Which of 12 films that contain yttrium has a band gap of 3.897 eV, within 0.200 eV? To answer this, the band gap was calculated for one candidate at a time with r2SCAN in VASP.

Listed below is the mean nearest-neighbour distance for each candidate, as known from earlier calculations.

```
candidate	crystal structure	film	mean nearest-neighbour distance (Å)
NaYS2(11-20)	R-3m	7.9 Å	2.6623
YB2(11-20)	P6/mmm	8.2 Å	2.0478
Th3Y(111)	Cu3Au type	5.7 Å	3.4070
Y2Pd2Pb(100)	P4/mbm	7.7 Å	2.8669
Y2O3(010)	Pccn	18.2 Å	2.1647
Y2Si2O7(010)	P2_1/c	5.4 Å	1.7293
Ba2YTaO6(110)	Fm-3m	8.9 Å	2.1489
YTeCl(11-20)	P6_3mc	4.2 Å	2.7031
YTi2S4I(101)	P4/mmm	4.1 Å	2.4135
YHg(110)	CsCl type	13.0 Å	3.1689
YNbO4(001)	P2/c	7.9 Å	1.9370
YOF(100)	P4/nmm	5.7 Å	2.2377
```

In earlier results for films that contain yttrium, a larger mean nearest-neighbour distance usually came with a smaller band gap. Candidates were selected with this in mind. First in line is YHg(110), yielding 0.000 eV. Since the value falls short, a candidate with a smaller mean nearest-neighbour distance comes next. That is YNbO4(001) (1.9370 Å), which gives 4.016 eV. The search thus ends with this crystal, which meets the target within the tolerance.